## Finding a crystal with a wanted transverse speed of sound among crystals of two elements

The question here is which of 10 crystals of two elements has a transverse speed of sound of 1.802 km/s, within 0.100 km/s. We calculate the transverse speed of sound one candidate at a time, with MACE-MPA-0 in MACE.

From earlier calculations, the mean nearest-neighbour distance of every candidate is already known:

| candidate | mean nearest-neighbour distance (Å) |
|---|---|
| Ni3Pd (R-3m) | 2.51 |
| AlAs (zinc blende) | 2.48 |
| Ga3Ag2 (P-3m1) | 2.69 |
| Rh2Bi (antifluorite) | 2.68 |
| LuIn3 (Cu3Au type) | 3.25 |
| NbZn2 (cubic Laves) | 2.67 |
| SiC (wurtzite) | 1.90 |
| CsP2 (cubic Laves) | 3.12 |
| TaIr3 (Cu3Au type) | 2.78 |
| NbSi2 (P6_222) | 2.59 |

In earlier results for crystals of two elements, the transverse speed of sound was mostly lower where the mean nearest-neighbour distance was larger. We use that to pick the next candidate.

1. First up is NbSi2. The calculation gives a transverse speed of sound of 4.900 km/s.
2. The result is above the target. Next is LuIn3, whose mean nearest-neighbour distance is larger at 3.25 Å, and it comes out at 1.801 km/s.

This is the crystal we were looking for, and the search ends here.